### Crystal selection by minimum direct gap among crystals of space group I-4

This search determines which of 12 crystals of space group I-4 reaches a minimum direct gap of 5.349 eV within 0.200 eV. The minimum direct gap is obtained with PBEsol in VASP, for one candidate per run. Atomic positions and cell parameters were taken from a preceding PBE relaxation.

For guidance, the previously known mean atomic mass of each candidate is listed.

<table>
<tr><th>candidate</th><th>mean atomic mass (u)</th></tr>
<tr><td>ScPO4</td><td>23.3</td></tr>
<tr><td>Hf2VAlO8</td><td>46.9</td></tr>
<tr><td>SiO2</td><td>20.0</td></tr>
<tr><td>ZnSO4</td><td>26.9</td></tr>
<tr><td>Si5Ge2C</td><td>37.2</td></tr>
<tr><td>Li2ZnSnSe4</td><td>64.2</td></tr>
<tr><td>VBi2AsO8</td><td>56.0</td></tr>
<tr><td>KIn2AgSe4</td><td>86.6</td></tr>
<tr><td>InCuGeS4</td><td>54.2</td></tr>
<tr><td>SrCaTiSnO6</td><td>39.0</td></tr>
<tr><td>HfGe5N8</td><td>46.7</td></tr>
<tr><td>Hf5GeN8</td><td>76.9</td></tr>
</table>

Earlier results for crystals of space group I-4 show that those with a higher mean atomic mass mostly have a smaller minimum direct gap. This guides the choice of candidates.

For VBi2AsO8, the first crystal calculated, the minimum direct gap comes out as 2.389 eV.

Since the value falls short of the target, the search moves to a lower mean atomic mass. ScPO4, at 23.3 u, gives 5.297 eV.

The search is complete: the crystal sought has been identified after two runs.